Which of 10 films with (100) faces has an electron affinity of 4.912 eV, within 0.100 eV? We calculate the electron affinity one candidate at a time with r2SCAN in VASP 6.6.1. Values of the band gap from earlier calculations are available for all candidates and appear in the table that follows.

| candidate | crystal structure | film | band gap (eV) |
|---|---|---|---|
| Zn3TeSeS(100) | Imm2 | 4.0 Å | 2.36 |
| CdBiS2Br(100) | C2/m | 6.6 Å | 1.13 |
| MgZn4O5(100) | C2/m | 4.3 Å | 0.18 |
| In3SbAs2(100) | I-4m2 | 4.4 Å | 1.34 |
| SnPb2Se3(100) | I4/mmm | 4.3 Å | 1.60 |
| Al2BAsP2(100) | Imm2 | 7.3 Å | 1.26 |
| Al2InSb3(100) | I-4m2 | 4.4 Å | 1.50 |
| Li2CN2(100) | I4/mmm | 3.7 Å | 4.07 |
| KCdSb(100) | P4/nmm | 19.2 Å | 0.51 |
| RbO(100) | Immm | 6.2 Å | 1.28 |

Since earlier results for films with (100) faces show a larger band gap mostly accompanying a smaller electron affinity, the search among them relied on this tendency.

The first calculation, for Zn3TeSeS(100), yields 3.089 eV.

To raise the result, we choose a crystal with a smaller band gap, CdBiS2Br(100) at 1.13 eV, which gives 4.091 eV.

The result is below the target, so KCdSb(100), with a smaller band gap of 0.51 eV, is calculated next and gives 2.824 eV.

The result for KCdSb(100) moved away from the target, against the rule of thumb, so the band gap is not all that counts. The search continues. To raise the result, we choose a crystal with a smaller band gap, MgZn4O5(100) at 0.18 eV, which gives 4.905 eV.

Since this result lies within the tolerance, the crystal is the one sought, and no further candidates were needed.